# Screening crystals that contain silicon for a target Young's modulus

The question was which of 16 crystals that contain silicon had a Young's modulus of 164.64 GPa, within 10.00 GPa. The Young's modulus was calculated for one candidate at a time with PET-OMAD-S in UPET.

Below, each candidate is listed with its formation energy, taken from earlier calculations.

```
candidate	formation energy (eV/atom)
VW3Si4 (Pmm2)	-0.188
Hf3Si3N8 (R-3m)	-1.210
Zr2HfSi3N8 (P1)	-1.252
WMoSi2Ge2 (Cm)	-0.309
VW2Si3 (Cm)	-0.311
VWSi2C4 (P3m1)	0.094
Si6SnPb (R3m)	0.205
TiTaSiGe (Pmm2)	-0.421
Si6GeSn4C (P-4m2)	0.341
SiGe11 (Cm)	0.005
Hf3VAlSi3 (Pm)	-0.642
Si7GeSn4 (Pm)	0.103
Ta2Si (I4/mcm)	-0.606
Ti3Si5C8 (P-4)	-0.084
MgCd7Si4 (P-43m)	0.143
Pt4Si3Ge (Pm)	-0.676
```

Earlier results for crystals that contain silicon showed that those with a higher formation energy mostly had a lower Young's modulus, and this guided the choice of candidates. For the first candidate, Hf3VAlSi3, the result was 208.35 GPa. To bring the value down, TiTaSiGe was calculated next, its formation energy being -0.421 eV/atom and thus higher. The result was 174.48 GPa. This was the crystal sought, and the search ended after two runs.